Using GPAW with r2SCAN, we search for the biaxial strain in the (001) plane at which the mean nearest-neighbour distance of Si2Ge4SnPb (I-4) equals 2.464 Å to within 0.002 Å. For this question, results are available only for -2, -1, 0, +1 and +2 %.

Our starting point is 0 %. There the result is 2.480 Å.

The result is too high. Physics helps with the next choice here: stretching a crystal usually moves its atoms apart. Following this, we move to -1 %, which gives 2.470 Å.

If we draw a straight line through the last two results, it meets the target near -1.6 %. We therefore run at -2 %, the closest available setting, and obtain 2.461 Å.

At this point the search stops. The results for -2 % and -1 %, two adjacent settings, enclose the target of 2.464 Å, but neither is within the tolerance, and no setting lies between them. Of the two, -2 % comes closest with 2.461 Å. Interpolating linearly, one would expect the target near -1.7 %.